The objective was a mean nearest-neighbour distance of 1.866 Å (tolerance 0.001 Å) for AlN (wurtzite), adjusted through the biaxial strain in the (10-10) plane. Runs were done in Quantum ESPRESSO with LDA. No runs could be made outside the settings -0.8, 0, +0.8 and +1.6 %.

The search started at 0 %, which gave 1.872 Å.

The last result was too high. The next setting, −0.8 %, was chosen on the side indicated by the fact that stretching a crystal usually moves its atoms apart. It gave 1.865 Å.

The result met the target of 1.866 Å within the tolerance, so no further runs were made.